Search over the share of Ir replaced by Co for Ga3Ir (P4_2/mnm), target volume per atom 16.59 Å³, tolerance 0.10 Å³. Method PBEsol, program VASP. Only the following settings are open for runs: 0, 25, 50, 75 and 100 %.

Starting at 50 %, the result is 16.24 Å³. Result too low, direction unknown from one point. Run at 100 % gives 15.10 Å³. Straight-line estimate: 35 %. Next run at the nearest available setting, 25 %. Result 16.78 Å³. Search ended without a match. The results for 25 % and 50 %, which are neighbouring settings, lie on either side of 16.59 Å³, both outside tolerance. 25 % is closest at 16.78 Å³. Interpolated setting for the target: about 34 %.